# Target mean nearest-neighbour distance of NbO2 (C2/m) and the corresponding biaxial strain in the (100) plane

A mean nearest-neighbour distance of 1.9201 Å, within 0.0010 Å, was sought for NbO2 (C2/m) by varying the biaxial strain in the (100) plane. All runs were performed with r2SCAN in VASP. Results can be obtained at -1.2, 0, +1.2 and +2.4 %, and at no other settings.

A first run was made at 0 % and gave 1.9282 Å.

The result up to this point was too high. This, together with the fact that stretching a crystal usually moves its atoms apart, led to -1.2 % being calculated next, and 1.9204 Å was obtained. This result is within the tolerance, so the search was concluded.